At which biaxial strain in the (0001) plane does the volume per atom of Nb6Fe7 (R-3m) come to 14.424 Å³, within 0.020 Å³? This is answered with calculations using MEAM in LAMMPS 22 Jul 2025. The choice is limited to -1, 0, +1 and +2 %, because runs were possible only at these settings.

The search begins at +2 %, and the result there is 14.680 Å³.

Up to this point the value was too high. It is known that stretching a crystal usually gives it more volume, so the search moved to 0 % and obtained 14.431 Å³.

This meets the target within the tolerance, which ended the search.